Among 14 crystals that contain gallium, one with a transverse speed of sound of 2.402 km/s, within 0.090 km/s, is sought. Calculations use PET-OMat-S in UPET 0.3.1, for one candidate at a time. The known mean atomic mass of the candidates is as follows.

```
candidate,structure,mean atomic mass (u)
GaIn3As4,Amm2,89.2
AlGaInAs3,Pm,72.7
Ga4B3Sb7,R3m,83.1
Al2Ga2Sb3P,Cmm2,73.7
Ga2InAs3,I-4m2,79.8
Ga2SiS,I-42d,49.9
GaIn2Sb2As,Imm2,103.0
AlGa3InAs4P,Cm,68.2
YGa5N6,Cm,43.5
Ga4SbAsP2,Cm,67.2
Sc5GaN6,P-62m,31.5
CaGa2C2,P2/m,40.7
Al6GaBP8,P1,30.6
GaAs,rock salt,72.3
```

The choice follows a trend seen in earlier results for crystals that contain gallium. Those with a higher mean atomic mass mostly have a lower transverse speed of sound.

1. For Al6GaBP8, the first candidate, the transverse speed of sound is 4.520 km/s.
2. This is too high. So a crystal with a higher mean atomic mass is next: GaIn3As4, with a mean atomic mass of 89.2 u. It gives 2.249 km/s.
3. From the last two results, a linear estimate gives a mean atomic mass of about 85.3 u. Among the remaining crystals, Ga4B3Sb7 is nearest, at 83.1 u. The calculation gives 2.458 km/s.

This is the crystal that was sought.